Finding a crystal with a chosen elastic constant C44 among crystals that contain titanium

Among 12 crystals that contain titanium, one with an elastic constant C44 of 152.85 GPa is wanted. Results within 3.00 GPa count as a match. The elastic constant C44 comes from r2SCAN calculations in the unnamed plane-wave code, done for one candidate after another. Earlier calculations give the formation energy for every candidate. We collect them in the following table.

```
candidate	structure	formation energy (eV/atom)
TiAl2Mo3C2	P3m1	-0.4030
TiSiC2	R3m	-0.2347
Ti2TaAl5	P4/mmm	-0.4021
TiNiSi	half-Heusler	-0.8248
Ti2RuMo	P4/mmm	-0.4461
Ti2N	rutile	-1.4690
TiAlC2	P4/mmm	-0.2060
TiTaN2	P-6m2	-1.5650
TiTa3Al2C2	P3m1	-0.6943
TiNbCo6	P-6m2	-0.0345
Ti2AlRu	P4/mmm	-0.5601
Zr2TiNbN4	P4/mmm	-1.6943
```

Among crystals that contain titanium, a higher formation energy mostly goes with a lower elastic constant C44. This is known from earlier results. It helps us choose the next candidate.

The first crystal to be calculated is Ti2TaAl5. It gives 106.72 GPa. This result is too low. So the next candidate should have a lower formation energy. I chose TiNiSi, with a formation energy of -0.8248 eV/atom. It gives 113.60 GPa. The value lies below the target. A crystal with a lower formation energy is therefore next. This is Ti2N, at -1.4690 eV/atom. The result is 153.22 GPa. The result lies within the tolerance. This crystal is the answer, found after three runs.